The goal is a volume per atom of 24.4 Å³ for InP (zinc blende), within 0.1 Å³. We vary the pressure and calculate with PBEsol+SOC in VASP. Calculations are available only at 0, 1, 2 and 3 GPa.

Run one uses 0 GPa and gives 25.4 Å³.

The current result is too high. It is known that pressure lowers the volume per atom. The search therefore moves to 1 GPa, which gives 25.0 Å³.

This moves toward the target but falls short. At 2 GPa, further on, the result is 24.7 Å³.

A linear estimate from the last two runs gives about 3.0 GPa. We run at 3 GPa, the closest setting, and obtain 24.4 Å³.

The result lies within the tolerance. The search ends after four runs.

The table below lists all runs in the order in which they were made.

| pressure (GPa) | volume per atom (Å³) |
|---|---|
| 0 | 25.4 |
| 1 | 25.0 |
| 2 | 24.7 |
| 3 | 24.4 |